## Selection among crystals of three elements by band gap

One of 14 crystals of three elements is to be identified whose band gap comes to 1.31 eV, within 0.06 eV. The candidates are calculated in turn with r2SCAN+D4 in the unnamed plane-wave code. The crystal structures had previously been relaxed with PBE+D3(BJ). The candidates are listed below with their mean atomic mass, which is known beforehand.

```
candidate        mean atomic mass (u)
GaInSe2 (Pm)                       86
In6Se5S (Cm)                       93
Ga8Se7S (Cm)                       71
Al6Se5S (Cm)                       49
AsPS3 (P2_1/c)                     40
InAgBr4 (P3m1)                     90
In8Se7S (Cm)                       94
As4P3I3 (Cm)                       77
InAuBr4 (P3m1)                    105
NaInBr4 (P3m1)                     76
GaIn3Se4 (P3m1)                    91
In2TeSe (Cm)                      109
Bi4Te3S3 (C2/m)                   131
Ga6Se5S (Cm)                       70
```

For crystals of three elements, previous calculations indicate that the band gap is mostly smaller where the mean atomic mass is higher. The candidates are selected on this basis.

The first candidate is In8Se7S, whose band gap comes out as 0.75 eV.

The value lies below the target. Choosing a lower mean atomic mass, the next candidate is Ga8Se7S at 71 u, giving 1.34 eV.

The crystal sought has thereby been found, after two runs in total.